The question was at which pressure the mean nearest-neighbour distance of MgIn2GeO6 (P-6m2) comes to 1.9402 Å, within 0.0010 Å. I answered it by calculations with PET-OMAD-S+D3(BJ) in UPET 0.3.1. Please keep in mind that the runs are restricted to 0, 2, 4, 6 and 8 GPa.

The calculation at 0 GPa, the first of the series, gave 1.9486 Å.
With the result too high, I relied on the fact that pressure usually brings the atoms closer together. That points towards 4 GPa, which gave 1.9335 Å.
A linear estimate based on the last two runs gives about 2.2 GPa, so I took the nearest available setting, 2 GPa. It gave 1.9408 Å.
With this result the target is met within the tolerance, after three runs.